**Setting the volume per atom of TiN (rock salt) by varying the strain along [110] under uniaxial stress**

At what strain along [110] under uniaxial stress does the volume per atom of TiN (rock salt) reach 9.587 Å³, to within 0.005 Å³? We answer this with PBE calculations in GPAW 26.7.0. Since calculations could be done at -1, -0.5, 0, +0.5 and +1 % only, the question must be answered among these values.

We begin at +1 % and obtain 9.665 Å³. The value so far is too high. Since stretching a crystal usually gives it more volume, the next setting to try is +0.5 %, which gives 9.639 Å³. A linear estimate based on the last two results gives about -0.50 %. The closest setting available is -0.5 %, and there the result is 9.589 Å³. That is close enough to 9.587 Å³, and the search stops after three runs.